Our question: at what biaxial strain in the (11-20) plane does the band gap of AlN (wurtzite) reach 4.212 eV, within 0.010 eV? We answer it with PBEsol calculations in GPAW. All structures had already been relaxed with r2SCAN. The calculations here used those structures. Our choice is limited to -2.25, -1.5, -0.75 and 0 %. Any other setting is outside what we can compute.

Run one, at 0 %, gives 4.132 eV. The first run sat at the edge of the available settings. Its result was too low, so every remaining candidate lies on one side. We try -1.5 % and get 4.237 eV.

Now the target is bracketed. It falls between the values at -1.5 % and 0 %. We run at -0.75 %, in between. The result is 4.189 eV. None of the settings gives a result within the tolerance. The target of 4.212 eV is bracketed by the neighbours -1.5 % and -0.75 %. Of these, -0.75 % comes closest, with 4.189 eV. If we join the two results by a straight line, the target sits at about -1.11 %.